**Finding the strain along [110] under uniaxial stress that gives Ti2N (rutile) the wanted volume per atom**

For Ti2N (rutile), which strain along [110] under uniaxial stress gives a volume per atom of 12.374 Å³ within 0.007 Å³? Calculations with CHGNet 0.3.0 in the chgnet package answer this. The calculations cover 0, +0.8, +1.6 and +2.4 %. No other settings are available.

We begin at 0 % and get 12.328 Å³. Current result: too low. From physics, stretching a crystal usually gives it more volume. So the search moves to +1.6 %. Result: 12.429 Å³. By a straight line through the last two results, the target lies at about +0.73 %. Closest setting: +0.8 %. It gives 12.375 Å³. That meets the target of 12.374 Å³ within the tolerance. No further runs are needed.